The question is which of 13 selenium vacancies has a defect formation energy of 1.349 eV, within 0.080 eV. I calculated the defect formation energy one candidate at a time with PBE+D3(BJ) in VASP. Here is the maximum shift of a host atom for each candidate, taken from earlier calculations:

```
candidate	crystal structure	defect	max. shift of a host atom (Å)
Ga2SeS	P6_3mc	Se vacancy, −1.5% biaxial strain in the (0001) plane, cell of 31 atoms	0.244
GaInTeSe	P-6m2	Se vacancy, cell of 31 atoms	0.821
TaSeS	P3m1	Se vacancy (site 1 of 4), cell of 35 atoms	0.551
Pt2TeSe3	P-3m1	Se vacancy (site 2 of 3), cell of 35 atoms	0.134
GeSnSe3S	P3m1	Se vacancy (site 3 of 3), cell of 23 atoms	0.143
SnSeS	P6_3mc	Se vacancy, +1.6% biaxial strain in the (0001) plane, cell of 23 atoms	0.638
Mo4TeSe7	P3m1	Se vacancy (site 3 of 7), cell of 35 atoms	0.062
WMo3Se8	Pmm2	Se vacancy (site 1 of 4), cell of 23 atoms	0.056
Sb8Se5S7	Pm	Se vacancy (site 3 of 5), cell of 39 atoms	0.573
Zr2Te3Se	P3m1	Se vacancy, cell of 23 atoms	0.049
ZrHfSnSe6	P3m1	Se vacancy (site 5 of 6), cell of 35 atoms	0.081
Ti2Pt3Se10	P-3m1	Se vacancy (site 1 of 5), cell of 44 atoms	0.389
W2SeS3	P3m1	Se vacancy, cell of 23 atoms	0.081
```

Among selenium vacancies, a larger maximum shift of a host atom has mostly gone with a lower defect formation energy in earlier results. I relied on that when picking candidates. For the Se vacancy in Sb8Se5S7, my first candidate, the defect formation energy is 1.602 eV. Since the value is too high, the next choice is the Se vacancy in SnSeS, whose maximum shift of a host atom is larger at 0.638 Å. The result is 1.377 eV. This crystal is the one I was searching for.